Looking for a target ionisation energy among films that contain indium

We are looking for a crystal among 14 films that contain indium with an ionisation energy of 5.7 eV, give or take 0.1 eV. Each candidate is calculated in turn with LDA in CP2K. Before these calculations, all structures were relaxed with r2SCAN.

We start from the band gap of the candidates, which earlier calculations have already provided.

```
candidate           crystal structure    film  band gap (eV)
AlInO3(11-20)                     R3m  11.4 Å            1.5
Ga2InP3(110)                   Cmc2_1   7.7 Å            1.7
GaIn2Sb3(010)                    Imm2  13.5 Å            0.2
GaInF6(11-20)                     R-3  10.3 Å            3.1
In3SbAsP(100)                    Imm2   8.7 Å            0.5
CuInS2(110)                     I-42d   7.8 Å            0.7
Sc4AlInN6(010)                   C2/m   9.4 Å            1.0
In5Sb3P2(100)                    Imm2   6.6 Å            0.4
Al2GaInSb4(010)                    Cm  11.0 Å            0.6
Al2InBP4(11-20)                  P3m1   7.5 Å            1.3
Al2GaInN4(010)                     Cm   8.1 Å            1.5
In5AsP3N(010)                    Imm2   4.1 Å            0.4
ScAl2InN4(11-20)                 P3m1   6.6 Å            1.6
Ga3In2SbAs4(11-20)                R3m   6.3 Å            0.3
```

To choose among the candidates, we lean on earlier results for films that contain indium. In those, a larger band gap mostly came with a higher ionisation energy.

1. We start with Ga3In2SbAs4(11-20), which gives 5.0 eV.
2. That is too low, so we pick a crystal with a larger band gap next: CuInS2(110), whose band gap is 0.7 eV. It gives 5.3 eV.
3. A straight line through the last two results puts the target at a band gap of about 1.2 eV. Of the candidates left, Al2InBP4(11-20) comes nearest (1.3 eV), and it gives 5.4 eV.
4. Drawing a straight line through the last two points, the target should be near a band gap of 3.1 eV. We take GaInF6(11-20) (3.1 eV), the nearest one left, and get 10.0 eV.
5. That is too high. The next candidate, Al2GaInN4(010), has a smaller band gap (1.5 eV) and gives 5.8 eV.

The result falls inside the tolerance, so this crystal is the one we were after.